# Matching a set density of states near the Fermi level among crystals that contain iron

The task is to find, among 11 crystals that contain iron, one whose density of states near the Fermi level is 0.93 states/eV per atom within 0.02 states/eV per atom. Calculations use revPBE in SIESTA, one crystal at a time. The structures used here were relaxed with PBE in advance. The mean atomic mass of each candidate is already known:

| candidate | mean atomic mass (u) |
|---|---|
| FeCoNi2 (F-43m) | 58.04 |
| Fe3Co2Pd (Cmmm) | 65.30 |
| MnFeSb2O6 (R3) | 45.03 |
| Fe3Co2Pt (Cmmm) | 80.08 |
| Fe3NiN (Pm-3m) | 48.05 |
| Sc2Fe2N3Cl3 (P-6m2) | 35.00 |
| MnIn2FeO6 (R3) | 43.64 |
| ZnFe3N (Pm-3m) | 49.38 |
| MnFeNi6 (P4/mmm) | 57.87 |
| Fe3Co2Ni (Cmmm) | 57.35 |
| La2TiFeO6 (P4/mmm) | 47.75 |

Among crystals that contain iron, a higher mean atomic mass has mostly gone with a higher density of states near the Fermi level in earlier results, and the choice follows this. The first candidate is ZnFe3N. Its density of states near the Fermi level comes out at 0.90 states/eV per atom. To bring the value up, MnFeNi6 follows, whose mean atomic mass of 57.87 u is higher. Result: 0.68 states/eV per atom. The result for MnFeNi6 moved away from the target, against the rule of thumb. Mean atomic mass is not all that counts. The search goes on. To bring the value up, Fe3Co2Pd follows, whose mean atomic mass of 65.30 u is higher. Result: 0.92 states/eV per atom. The match to 0.93 states/eV per atom identifies this crystal as the one sought. Three runs were made in all.